How the lattice parameter a of K2PtC2 (P-3m1) responds to share of C replaced by B

At which share of C replaced by B does K2PtC2 (P-3m1) have a lattice parameter a of 5.1724 Å, to within 0.0030 Å? We address this with PET-OMat-S+D3(BJ) calculations in UPET 0.3.1. Only the settings 0, 8.33, 16.67 and 25 % were available for the runs.

A first calculation at 8.33 % returns 5.1271 Å. This is too low. One run does not show which direction to go, so a second run is made at 0 %. It gives 5.1056 Å.

Fitting a straight line to the last two runs points to about 25.9 %. We take 25 % as the nearest option. The result is 5.1723 Å. The result falls within the tolerance. In total, the search took three runs.